A search among crystals of four elements for a prescribed density

Calculations with MACE-MPA-0+D3(BJ) in MACE 0.3.16 are used to identify which of 13 crystals of four elements has a density of 6.5 g/cm³, within 0.1 g/cm³. The candidates are treated one at a time.

For all candidates, the mean atomic mass is available beforehand. The values are as follows.

```
candidate	mean atomic mass (u)
BaHf2SnO6 (Pmm2)	70.9
La4SeSO12 (C2)	47.7
LaYAl2O6 (R32)	37.8
Cu2ZnSnS4 (I-42m)	54.9
ScIn3Cu4O8 (C2/m)	48.2
TiSn2SeS5 (P3m1)	58.3
ZrHfSn2O8 (Cmm2)	52.9
Sc2AlIn2N5 (C2/m)	41.7
ScAlBi2O6 (R3m)	58.6
SiGe3N4O2 (P1)	33.4
Ba2ZrSnO6 (P4/mmm)	58.1
Rb2TaNbO6 (Pm)	54.1
MgScGaO4 (Imma)	29.0
```

In earlier results for crystals of four elements, the mean atomic mass and the density mostly rise together: a higher mean atomic mass goes with a higher density. This is used to select candidates.

1. Starting with ScIn3Cu4O8, the calculation gives a density of 5.8 g/cm³.
2. As the value falls short of the target, the next candidate is chosen with a higher mean atomic mass. This is Cu2ZnSnS4 (54.9 u), which yields 4.7 g/cm³.
3. The value obtained for Cu2ZnSnS4 departs from the target rather than approaching it. This shows that the mean atomic mass is not the only relevant factor, and further candidates are considered. Since the value is too low, a candidate with a higher mean atomic mass follows, namely ScAlBi2O6 with 58.6 u. The calculation gives 7.5 g/cm³.
4. A straight line through the last two results puts the target at a mean atomic mass of about 57.3 u. Of those left, Ba2ZrSnO6 comes nearest (58.1 u), and it gives 6.5 g/cm³.

This identifies the crystal sought, after four runs.